This section looks for a band gap of 0.4 eV, to within 0.1 eV, among 10 crystals that contain zinc. The band gap of each candidate is computed separately with rev-vdW-DF2 in CP2K. All calculations start from structures relaxed with PBE+D3(BJ).

The following table lists the mean atomic mass of each candidate, which is already available.

```
candidate	mean atomic mass (u)
Mg2ZnSi3N6 (Cm)	24
ZnCuSn2O4 (P4mm)	54
ZnSiN2 (R3m)	30
ZnSnSe2 (R3m)	86
ZnSnTe2 (P-6m2)	110
ZnPS3 (C2/m)	39
ZnCdSn2O4 (P4mm)	60
Zn2PI (R3m)	72
MgZn2Si3N6 (Cm)	27
CaZnSn2O4 (P4mm)	51
```

Among crystals that contain zinc, a higher mean atomic mass has mostly gone with a smaller band gap in earlier results, and the search uses this as a guide.

The first candidate is ZnPS3, with a band gap of 1.9 eV. Being above the target, this calls for a higher mean atomic mass. ZnSnTe2, at 110 u, gives 0.0 eV. Joining the last two results by a straight line gives about 95 u as the mean atomic mass for the target. ZnSnSe2, with 86 u, is nearest among those left and gives 0.4 eV. This crystal meets the target of 0.4 eV within the tolerance, and the search stops.